Out of 9 crystals that contain thallium, we want the one with a transverse speed of sound of 1.66 km/s, within 0.03 km/s. Candidates are calculated in turn with r2SCAN, using VASP 6.6.1. Listed below is the known mean atomic mass for each of the candidates.

```
candidate   structure  mean atomic mass (u)
CaTl3      Cu3Au type                   163
InTlTe2        I4/mcm                   144
KTlCl2          P-3m1                    79
Sc3TlC          Pm-3m                    70
TlCuTe2         P-4m2                   131
TlCuSe2         P-4m2                   106
TlCuS2          P-4m2                    83
KTlI2           P-3m1                   124
Ti3TlN          Pm-3m                    72
```

In earlier results for crystals that contain thallium, the transverse speed of sound was mostly lower where the mean atomic mass was higher. This tells us which candidate to try next.

1. For Sc3TlC, the first candidate, the transverse speed of sound is 3.78 km/s.
2. That is too high, so the next pick has a higher mean atomic mass: CaTl3, at 163 u. It gives 1.22 km/s.
3. Drawing a line through the last two points, the target sits near a mean atomic mass of 147 u. InTlTe2 comes closest with 144 u and gives 1.37 km/s.
4. The linear estimate from the last two results is a mean atomic mass of about 107 u. Of those left, TlCuSe2 is nearest at 106 u: 1.65 km/s.

That matches the target 1.66 km/s within the tolerance, so this is the crystal we wanted.